Which of the crystals of space group Pmn2_1 has the wanted volume per atom?

Here the question is which of 12 crystals of space group Pmn2_1 reaches a volume per atom of 23.42 Å³, within 0.70 Å³. The candidates are calculated with PBEsol in VASP, one at a time.

We start from the mean atomic mass, which is known for all candidates. It is listed here:

| candidate | mean atomic mass (u) |
|---|---|
| Li3AsO4 | 20.0 |
| CdPbS2 | 95.9 |
| Ag2SiSn | 90.6 |
| Co2NiCuPt2 | 105.0 |
| Li3SbO4 | 25.8 |
| PdRuSiGe | 77.1 |
| Mn2GaB | 47.6 |
| HfWO5 | 63.2 |
| SiGe7 | 67.1 |
| HgCdSe2 | 117.7 |
| Sb2SeSI2 | 101.4 |
| Li3PO4 | 14.5 |

In earlier results for crystals of space group Pmn2_1, the mean atomic mass and the volume per atom have mostly risen together, so that a higher mean atomic mass usually means a larger volume per atom. We follow this pattern when choosing the next candidate.

For the first candidate, HgCdSe2, the volume per atom is 28.66 Å³. This is above the target. A lower mean atomic mass should help. CdPbS2 has a mean atomic mass of 95.9 u, and its result is 23.62 Å³. Since the result lies within the tolerance of the target, this is the crystal we were searching for.